Among 8 crystals of space group P3m1 that contain arsenic, we looked for one with a band gap of 0.73 eV, within 0.04 eV. The band gap was calculated with PBE in Elk, candidate by candidate. The geometries came from an earlier relaxation with PBEsol.

For each candidate, the mean atomic mass was known in advance. The table gives it.

```
candidate,mean atomic mass (u)
In3AsP2,80
Al3AsP2,36
Mg2AsCl,40
AlB2Sb2As,61
Al2AsP,40
Ga3AsP2,58
Mg2AsI,63
AlIn3SbAs3,90
```

Earlier results for crystals of space group P3m1 that contain arsenic showed a pattern. Those with a higher mean atomic mass mostly had a smaller band gap. This guided the choice.

Mg2AsCl was calculated first. The band gap was 1.30 eV. That was too high. So a crystal with a higher mean atomic mass came next: Ga3AsP2, with 58 u. It gave 1.25 eV. Above the target. A crystal with a higher mean atomic mass was needed. We took Mg2AsI (63 u), which gave 0.87 eV. The result was above the target. We chose In3AsP2, whose mean atomic mass was higher at 80 u. It gave 0.23 eV. The target window for mean atomic mass was set at 63 u to 80 u. It followed from the earlier results and the rule that guided the search. No candidate left untried had a mean atomic mass inside it. The nearest value was Mg2AsI's, 0.87 eV. The search ended there.